# Search for a specified maximum atomic spin moment in films that contain cobalt

Which of 12 films that contain cobalt has a maximum atomic spin moment of 1.64 μB, within 0.07 μB? We answer this by calculating the maximum atomic spin moment of one candidate after another with rVV10 in VASP. All structures used here were relaxed beforehand with PBEsol.

The density of states near the Fermi level of each candidate is known from earlier calculations and is listed below.

| candidate | crystal structure | film | DOS within 0.2 eV of the Fermi level (states/eV per atom) |
|---|---|---|---|
| Ca3Co6Sb2As4(101) | – | 11 Å, Sb at the surface | 0.82 |
| Ti2CoO3(11-20) | – | 8 Å, Co at the surface | 0.42 |
| CoNi2(0001) | P-3m1 | 12.0 Å | 1.27 |
| AlCo2Cu2(110) | Imm2 | 4.1 Å | 0.77 |
| ThCo2Si2(100) | I4/mmm | 8.0 Å | 0.57 |
| Cr6Co(111) | – | 11 Å, Co at the surface | 0.88 |
| Co4PdIr(110) | – | 7 Å, Ir at the surface | 1.27 |
| Co4CuPd(110) | – | 7 Å, Cu at the surface | 0.94 |
| CaCo2As2(101) | – | 11 Å, As at the surface | 0.68 |
| Ca3Co6As4P2(101) | – | 11 Å, P at the surface | 0.65 |
| Co2Pd(110) | – | 7 Å, Pd at the surface | 1.09 |
| Co4AgPd(110) | – | 7 Å, Ag at the surface | 0.91 |

For films that contain cobalt, earlier results indicate that the maximum atomic spin moment is mostly larger where the density of states near the Fermi level is higher. This trend guides the search.

Co2Pd(110) is calculated first and gives a maximum atomic spin moment of 1.89 μB. This is above the target, so a crystal with a lower density of states near the Fermi level is next: Co4CuPd(110), with 0.94 states/eV per atom. It gives 1.83 μB. From the last two results, a linear estimate suggests a density of states near the Fermi level of about 0.46 states/eV per atom. Among the remaining crystals, Ti2CoO3(11-20) (0.42 states/eV per atom) is closest, and its value is 1.34 μB. Drawing a straight line through the last two points gives a density of states near the Fermi level of about 0.74 states/eV per atom for the target. AlCo2Cu2(110), with 0.77 states/eV per atom, is the nearest of those left and gives 1.59 μB. This crystal is therefore the one sought, found after four runs.